Which of 14 crystals of four elements has a minimum direct gap of 1.368 eV, within 0.090 eV? To answer this, the minimum direct gap was calculated one candidate at a time using PBEsol in VASP 6.6.1. For each of the candidates, the volume per atom had already been calculated previously, and the values are listed below.

| candidate | structure | volume per atom (Å³) |
|---|---|---|
| LuPb2SbO6 | P4/mmm | 14.18 |
| Mg2Cd2HgSe5 | R3m | 27.56 |
| CaZn2CdO4 | P3m1 | 14.22 |
| Ga2InB2N5 | I-4m2 | 9.56 |
| Mg4Te2SeS | Amm2 | 28.51 |
| NaTlPb2I6 | P4/mmm | 47.79 |
| KLiTa2O6 | R32 | 12.00 |
| ScAl2InN4 | R-3m | 10.09 |
| Ga2HgPb2O6 | R-3m | 16.75 |
| Mg4SnTe4Se | R3m | 25.87 |
| SiGeSn2O8 | Immm | 10.37 |
| MgPb2SeS2 | P-3m1 | 23.77 |
| KAlC2O6 | R-3 | 11.41 |
| AlIn2Sb2P | I-4m2 | 29.58 |

Previous results for crystals of four elements reveal a tendency for a larger volume per atom to accompany a smaller minimum direct gap, and the candidates were chosen with this in mind.

I started with Mg2Cd2HgSe5, and its minimum direct gap comes out as 0.396 eV. The value is below the target, so the search moves to a candidate with a smaller volume per atom. This is Ga2HgPb2O6, whose volume per atom is 16.75 Å³, and it gives 1.357 eV. Since this result lies within the tolerance, this crystal is the one being looked for, and the search was complete after two runs.